Selecting one of the films that contain copper by its band gap

The question is which of 8 films that contain copper has a band gap of 0.252 eV, within 0.060 eV. The band gap was calculated for one candidate at a time, with r2SCAN+D4 in the unnamed code.

From earlier calculations, the mean nearest-neighbour distance is already available for all candidates:

```json
[
  {"candidate": "Ba2Cu2O3(100)", "crystal structure": "C2/m", "film": "6.5 Å", "mean nearest-neighbour distance (Å)": 1.97},
  {"candidate": "GaCuO2(11-20)", "crystal structure": "R-3m", "film": "4.5 Å", "mean nearest-neighbour distance (Å)": 1.83},
  {"candidate": "Al3Cu2(11-20)", "crystal structure": "P-3m1", "film": "6.1 Å", "mean nearest-neighbour distance (Å)": 2.47},
  {"candidate": "Cu2SiS3(110)", "crystal structure": "Cmc2_1", "film": "16.3 Å", "mean nearest-neighbour distance (Å)": 2.15},
  {"candidate": "LaCuO2(10-10)", "crystal structure": "R-3m", "film": "6.7 Å", "mean nearest-neighbour distance (Å)": 1.88},
  {"candidate": "Li4CuAgSb2(11-20)", "crystal structure": "R3m", "film": "6.9 Å", "mean nearest-neighbour distance (Å)": 2.60},
  {"candidate": "CaCu2S2(11-20)", "crystal structure": "P-3m1", "film": "3.8 Å", "mean nearest-neighbour distance (Å)": 2.32},
  {"candidate": "In2CuAsSe2(100)", "crystal structure": "I-4m2", "film": "8.4 Å", "mean nearest-neighbour distance (Å)": 2.50}
]
```

For films that contain copper, previous results indicate that the mean nearest-neighbour distance and the band gap tend to move in opposite directions: where the mean nearest-neighbour distance is larger, the band gap is mostly smaller. This informs the order of candidates.

1. The first candidate is Cu2SiS3(110), with a calculated band gap of 1.514 eV.
2. That is too high, so the next candidate should have a larger mean nearest-neighbour distance: Li4CuAgSb2(11-20), at 2.60 Å. It gave 0.244 eV.

This is the crystal in question, and the search ends after two runs.